### Determination of the biaxial strain in the (001) plane required for a given volume per atom of Ru2SiGe (P2_1)

The target is a volume per atom of 13.701 Å³ for Ru2SiGe (P2_1), with a tolerance of 0.009 Å³. The biaxial strain in the (001) plane is varied between runs, each calculated with PBEsol in GPAW. At settings other than 0, +0.5, +1 and +1.5 %, no runs could be done.

The search begins at +0.5 %, where the result is 13.575 Å³.
The current result is too low, and stretching a crystal usually gives it more volume. This fixes the side on which the next setting is chosen. At +1.5 % the calculation gives 13.701 Å³.
Since this value satisfies the tolerance, the search terminates after two runs.